The search is for a crystal among 13 crystals that contain gallium whose elastic constant C11 is 283 GPa within 10 GPa. Calculations with MACE-MPA-0 in MACE 0.3.16 are done for one candidate at a time.

Values of volume per atom known from earlier calculations are listed below for each candidate:

```
candidate           volume per atom (Å³)
HoGa3Cd2Co (P-4m2)                19.477
AlGaO3 (R32)                       9.334
ScGaO3 (R3c)                      10.955
Ga7SbAs3N3 (R3m)                  18.730
Ga6Sb5As (P3m1)                   28.839
AlGa2In3Sb6 (P3m1)                32.913
GaIn3S6 (R3)                      21.646
MgGa3 (Cu3Au type)                18.692
Li4GaIn2Bi (R-3m)                 20.086
TaGaGeC (P3m1)                    16.831
AlGaSe3 (R-3)                     21.967
GaInO3 (R-3)                      11.540
MgAl3GaCdO8 (R3m)                 10.553
```

Previous results on crystals that contain gallium were used as a guide. For these, a larger volume per atom has mostly been accompanied by a lower elastic constant C11. AlGaO3 was calculated first and gives 410 GPa. Too high a value is obtained, so the search moves to a larger volume per atom. MgGa3, at 18.692 Å³, gives 60 GPa. The linear estimate based on the last two points gives a volume per atom of about 12.730 Å³. Among the candidates not yet calculated, GaInO3 is closest at 11.540 Å³. It gives 290 GPa. This is therefore the crystal that was being looked for, with the target of 283 GPa met within tolerance.